Screening crystals that contain cadmium for a target minimum direct gap

Among 10 crystals that contain cadmium, one with a minimum direct gap of 6.8 eV (tolerance 0.1 eV) is sought. Candidates are calculated one after the other with HSE06 in PySCF. Before these calculations, all structures were relaxed with PBEsol.

Known values of the mean atomic mass for the candidates are collected in this table.

| candidate | structure | mean atomic mass (u) |
|---|---|---|
| KCdF3 | cubic perovskite | 41.70 |
| CdS | NiAs type | 72.23 |
| CdPbSeS | R3m | 107.66 |
| Cd2HgS3 | I-4m2 | 86.93 |
| Cd3Te2Se | I-4m2 | 111.90 |
| HgCdTe2 | R3m | 142.05 |
| ZnCdHgTe3 | P3m1 | 126.86 |
| HgCdTe2 | P-4m2 | 142.05 |
| CdPb2S3 | P-3m1 | 103.83 |
| Cd3PbTe4 | Amm2 | 131.85 |

Since earlier results for crystals that contain cadmium show that a higher mean atomic mass mostly goes with a smaller minimum direct gap, the mean atomic mass serves as a guide in this search.

A first calculation, for CdS, yields 1.4 eV. To bring the value up, we go to a lower mean atomic mass. The candidate KCdF3, at 41.70 u, gives 6.8 eV. It matches the target of 6.8 eV within the tolerance, and the search stops after two runs.